## Search among films that contain aluminium for a given surface energy

With EAM in LAMMPS, 10 films that contain aluminium are calculated one at a time until a surface energy within 0.02 J/m² of 1.44 J/m² is found. The mean nearest-neighbour distance of each candidate is known from earlier calculations and is listed below.

```
candidate	crystal structure	film	mean nearest-neighbour distance (Å)
Al4NiCu2(11-20)	R3m	6.9 Å	2.59
AlCu2Ag2(11-20)	R3m	4.2 Å	2.61
Al3CuPt(11-20)	P3m1	4.2 Å	2.59
AlFe2Co3(110)	P4/mmm	4.0 Å	2.44
Al3Ag(111)	Cu3Au type	14.1 Å	2.83
Al5Cu(100)	Cmmm	5.9 Å	2.63
Al2Cu3(001)	C2/m	8.6 Å	2.51
Al3Ni2(0001)	P-3m1	9.8 Å	2.43
TiAl2(010)	Cmmm	18.2 Å	2.82
Al3Cu2(101)	I4/mmm	10.9 Å	2.55
```

The choice is guided by earlier results for films that contain aluminium: in most of them, a larger mean nearest-neighbour distance is accompanied by a lower surface energy. First to be calculated is TiAl2(010), with 1.09 J/m². Below target. Next: AlCu2Ag2(11-20), smaller mean nearest-neighbour distance (2.61 Å). Result: 1.33 J/m². The last two results, taken on a straight line, point to a mean nearest-neighbour distance of about 2.51 Å. The next candidate is therefore Al2Cu3(001) (2.51 Å), giving 1.56 J/m². On a linear estimate the target corresponds to a mean nearest-neighbour distance of about 2.56 Å. Among those left, Al3Cu2(101) lies closest with 2.55 Å. Its result is 1.39 J/m². Search concluded without a match. On the results so far and the selection rule, the sought crystal should have a mean nearest-neighbour distance between 2.51 Å and 2.55 Å, yet none of the remaining candidates falls within that interval. The closest value obtained was that of Al3Cu2(101), at 1.39 J/m².